We want to find the pressure at which NaMnF4 (Cmmm) has a density of 3.31 g/cm³, give or take 0.06 g/cm³. To get there, we run PET-OMat-S in UPET 0.3.1. We can only run it at 0, 5, 10, 15 and 20 GPa, so those are the settings to pick from.

At 5 GPa, the result is 3.43 g/cm³. The value so far is too high, and we know that pressure raises the density. That points us to 0 GPa, which gives 3.14 g/cm³. So the search ends without a match. The settings 0 GPa and 5 GPa sit next to each other and bracket 3.31 g/cm³, yet both miss the tolerance. The best we have is 5 GPa with 3.43 g/cm³, and interpolating linearly puts the target at roughly 2.9 GPa.